AlGaAsP (Pmm2): which biaxial strain in the (010) plane gives a mean nearest-neighbour distance of 2.39 Å, to within 0.01 Å? Calculations with GFN1-xTB in tblite 0.8.0 should answer this. We are restricted to -2.4, -1.2, 0, +1.2 and +2.4 %. Any other setting cannot be run.

Began at 0 % and got 2.42 Å.

-2.4 % next, because the value is too high and stretching a crystal usually moves its atoms apart. Result: 2.39 Å. This is close enough to 2.39 Å, so the search ends here, after two runs.